Solving for the pressure at which Cr2GaCo (Heusler) reaches a target maximum atomic spin moment

The question is at which pressure the maximum atomic spin moment of Cr2GaCo (Heusler) reaches 2.17 μB. A tolerance of 0.01 μB is allowed. Calculations with PBE in Quantum ESPRESSO 7.5 answer it. Only the following settings can be computed: 0, 1.5, 3, 4.5 and 6 GPa.

We start at 0 GPa. The result is 2.26 μB. An extreme setting was tried first. The value there is too high. Only one direction is left open. Setting 1.5 GPa is run next. It yields 2.23 μB. Draw a straight line through the last two points. It meets the target near 4.5 GPa. At 4.5 GPa, the closest setting, we get 2.19 μB. A straight line through the last two runs reaches the target at about 6.0 GPa. The nearest available setting is 6 GPa. It gives 2.17 μB. The result is close enough to 2.17 μB. No further run is needed.